Which of 13 crystals of three elements has a density of 7.2 g/cm³, within 0.2 g/cm³? We calculate the density one candidate at a time with SevenNet-l3i5+D3(BJ) in SevenNet 0.13.0.

The candidates and their known mean atomic masses are as follows.

| candidate | structure | mean atomic mass (u) |
|---|---|---|
| GaAlAs2 | P1 | 62 |
| NbBiTe4 | Imma | 135 |
| GeC3O8 | C2 | 20 |
| H8SeC9 | P2_1/c | 11 |
| NaNO3 | R-3c | 17 |
| MgHgS2 | P3m1 | 72 |
| TiSi2O6 | C222 | 22 |
| ZrTiI8 | C2 | 115 |
| W2TeS3 | P3m1 | 99 |
| YTaBr8 | P2 | 91 |
| YTaCl8 | P2 | 55 |
| In4SbAs3 | Cm | 101 |
| CaMg2Sb2 | P-3m1 | 66 |

Guiding the search is a trend seen earlier in crystals of three elements, whose members with a higher mean atomic mass mostly show a higher density.

First up is GaAlAs2: 4.5 g/cm³.

The value lies below the target. Next is ZrTiI8, whose mean atomic mass of 115 u is higher, and it gives 5.1 g/cm³.

With the result too low, we turn to NbBiTe4, which has a higher mean atomic mass (135 u). Result: 7.1 g/cm³.

This crystal is the one sought, so the search ends after three runs.